Aim: find which of 11 point defects in crystals that contain chromium reaches a maximum gap near the Fermi level of 0.66 eV, give or take 0.04 eV. Method r2SCAN, program VASP, one crystal at a time.

Earlier calculations give the following distance to the site's neighbours for the candidates:

\begin{tabular}{lrrr}
\hline
candidate & crystal structure & defect & mean distance to neighbours (Å) \\
\hline
Cr2CdS4 & spinel & 12.5\% P & 2.4267 \\
Cr2CdO4 & spinel & Al-doped, cell of 28 atoms & 1.8370 \\
CrCuS2 & R3m & Pb-doped, cell of 28 atoms & 2.7884 \\
CrBO3 & R-3c & H-doped, cell of 40 atoms & 1.2544 \\
NaCrS2 & R-3m & 12.5\% P & 2.3620 \\
NaCrSe2 & R-3m & Cd-doped, cell of 28 atoms & 2.9039 \\
LiCrO2 & R-3m & F-doped, cell of 28 atoms & 2.1541 \\
MgCr2O4 & spinel & 12.5\% Mn & 2.0271 \\
CrPO4 & Cmcm & 16.7\% Sn & 1.9186 \\
CrClO & – & 12.5\% N, sheet & 1.9674 \\
Cr2CdSe4 & spinel & As-doped, cell of 28 atoms & 2.5295 \\
\hline
\end{tabular}

Among point defects in crystals that contain chromium, a larger distance to the site's neighbours has mostly gone with a smaller maximum gap near the Fermi level in earlier results, so I let the distance to the site's neighbours guide my choice.

1. First candidate: F-doped LiCrO2. Its maximum gap near the Fermi level comes out as 1.68 eV.
2. Since the value is too high, I pick Cd-doped NaCrSe2, whose distance to the site's neighbours is larger at 2.9039 Å. Result: 0.69 eV.

It matches 0.66 eV within the tolerance, so this is the crystal I wanted.